Using PBEsol in VASP, candidates among 10 crystals that contain tantalum are calculated one by one until one has a mean nearest-neighbour distance within 0.0200 Å of 2.5480 Å.

For all candidates, the mean atomic mass is given below:

| candidate | mean atomic mass (u) |
|---|---|
| Ta3VW2N6 (Pmm2) | 87.1 |
| Ta2NbPO2 (Pm) | 86.3 |
| TiTaCo2Rh2Ru2 (Pmmm) | 94.3 |
| TiTaN2 (P-3m1) | 64.2 |
| ScTaO4 (Cmc2_1) | 48.3 |
| TaNb3Si4C8 (I-4m2) | 41.8 |
| TaMoSi (Fmmm) | 101.7 |
| TaNbMo2As8 (Cm) | 88.8 |
| TaGaGeC (P3m1) | 83.8 |
| TaNb3BiAsP2 (Pmm2) | 100.7 |

For crystals that contain tantalum, earlier results suggest that a higher mean atomic mass mostly comes with a larger mean nearest-neighbour distance. The candidates are picked with this in mind.

The search begins with TaNb3Si4C8, which gives 1.9601 Å.

To bring the value up, TaNbMo2As8 is taken next, since its mean atomic mass is higher (88.8 u). The result is 2.5671 Å.

The search therefore ends here, after two runs, with the crystal that reaches 2.5480 Å.